Task: find the biaxial strain in the (0001) plane at which the volume per atom of Sn2Se3S (P-3m1) reaches 24.62 Å³, within 0.08 Å³. Each trial is a PBE+D3(BJ) calculation in VASP 6.6.1. The settings that can be run are -3, -1.5, 0, +1.5 and +3 %, and nothing in between.

Starting at 0 %, the result is 24.80 Å³. So far the result is too high, and it is known that stretching a crystal usually gives it more volume. The search therefore continues with -1.5 % and obtains 24.42 Å³. The search ends without a match. The settings -1.5 % and 0 % are next to each other among those available, and 24.62 Å³ falls between their results, but neither result is within the tolerance. The nearest is 0 % at 24.80 Å³, and a linear interpolation puts the target at roughly -0.7 %.